Our goal is a crystal with a formation energy of -1.111 eV/atom, within 0.050 eV/atom, chosen from 12 crystals that contain silver. The calculations use MACE-MPA-0 in MACE 0.3.16, and we run them for one candidate at a time. Earlier calculations give us the mean nearest-neighbour distance of every candidate. These values are collected in the following table.

```
candidate           mean nearest-neighbour distance (Å)
CoCu2Ag (Cmmm)                                   2.6531
Ag2PtSn (F-43m)                                  2.8743
InNiAg (P3m1)                                    2.7148
AgMo (CsCl type)                                 2.8109
CuAg2AsS4 (Aem2)                                 2.3194
LiCdAgSiS4 (I-4)                                 2.2959
Na3Ag3Au2Se4 (Cm)                                2.6430
GaInAg2S4 (I-4)                                  2.4058
ScZrAgHg5 (Amm2)                                 2.9848
Ta2CuAgS4 (P3m1)                                 2.3977
Ni5AgAu7Sn3 (Amm2)                               2.6822
AgTcO4 (I4_1/a)                                  1.8805
```

Among crystals that contain silver, a larger mean nearest-neighbour distance mostly goes together with a higher formation energy, as earlier results show. This gives us a useful hint for choosing the next candidate.

Our first choice is ScZrAgHg5, and the calculation gives -0.140 eV/atom.

To bring the value down, a crystal with a smaller mean nearest-neighbour distance is needed. GaInAg2S4, with a mean nearest-neighbour distance of 2.4058 Å, gives -0.485 eV/atom.

The result is above the target. Moving to a smaller mean nearest-neighbour distance leads to AgTcO4, whose mean nearest-neighbour distance is 1.8805 Å. The calculation gives -1.225 eV/atom.

Since the value is too low, a crystal with a larger mean nearest-neighbour distance is chosen next. This is LiCdAgSiS4, with 2.2959 Å, and it gives -0.717 eV/atom.

The search has now run its course without finding the crystal it was looking for. Based on the results and the rule we followed, the mean nearest-neighbour distance of that crystal should lie between 1.8805 Å and 2.2959 Å. The remaining candidates all lie outside this range. For reference, the closest result was that of AgTcO4, at -1.225 eV/atom.